The aim is to find the thickness of a film with (100) faces that brings the electron affinity of YSc2InN4 (I4/mmm) to 2.818 eV, within 0.003 eV. Each run is a PBEsol calculation in Quantum ESPRESSO. For reference, the available settings are 4.6, 7, 9.3 and 11.6 Å, and no others.

A first run is made at 7 Å. The result is 2.808 eV. Since the result is too low and the direction is not yet known, the next run is at 9.3 Å. It yields 2.816 eV. The result meets the target within the tolerance, which ends the search after two runs.